**Pressure and the volume per atom of In2Cu2TeS3 (C2): locating a target value**

We want the volume per atom of In2Cu2TeS3 (C2) to be 23.059 Å³, within 0.070 Å³. The question is which pressure gives this. Calculations with r2SCAN in VASP 6.6.1 answer it. The runs can be done at 0, 1, 2, 3 and 4 GPa. No other settings are possible.

The first setting is 0 GPa. The value there is 23.238 Å³.
The value so far is too high. We know that pressure lowers the volume per atom. So the next setting is 2 GPa, on the side this points to. It gives 22.586 Å³.
Draw a straight line through the last two results. It meets the target near 0.5 GPa. We run at 1 GPa, the closest setting. The result is 22.901 Å³.
Compare the neighbouring settings 0 GPa and 1 GPa. One result lies above 23.059 Å³ and one below. Neither is within the tolerance, so no setting fits. The nearer result belongs to 1 GPa: 22.901 Å³. A straight line between them meets the target at about 0.5 GPa.